The question is which of 10 crystals that contain hafnium has a formation energy of −2.22 eV/atom, within 0.10 eV/atom. The formation energy is calculated for one candidate at a time with PBEsol in GPAW.

For each candidate, the table below gives the mean nearest-neighbour distance obtained in previous calculations.

| candidate | structure | mean nearest-neighbour distance (Å) |
|---|---|---|
| Sr2HfTiO6 | P4/mcc | 2.1058 |
| HfPdGe | half-Heusler | 2.6282 |
| ZrHfSi2SeS | Imm2 | 2.6180 |
| HfMnSi2 | Pmn2_1 | 2.4443 |
| Hf3SiSe8 | C2/m | 2.5474 |
| HfVNiPt5Si8 | Pm | 2.4153 |
| ZrHf2TiO8 | C222 | 2.0074 |
| Hf4CN2 | I-4m2 | 2.2285 |
| Ca3Zr2HfO9 | Cmmm | 2.1376 |
| Ba3Hf2SnO9 | P-3m1 | 2.2448 |

Among crystals that contain hafnium, a larger mean nearest-neighbour distance has mostly gone with a higher formation energy in earlier results, and the choice is made accordingly.

1. The search begins with Sr2HfTiO6. Its formation energy is −3.30 eV/atom.
2. The result falls short of the target. The next candidate is therefore Ba3Hf2SnO9, whose mean nearest-neighbour distance is larger at 2.2448 Å. Its result is −3.05 eV/atom.
3. The value lies below the target. Choosing a larger mean nearest-neighbour distance, the next candidate is HfVNiPt5Si8 at 2.4153 Å, giving −0.58 eV/atom.

The three runs made did not yield the wanted crystal. Its mean nearest-neighbour distance is expected to lie between 2.2448 Å and 2.4153 Å, an estimate based on the results so far and on the rule that directed the search. Every untried candidate lies outside this interval. The closest value obtained was −3.05 eV/atom, for Ba3Hf2SnO9.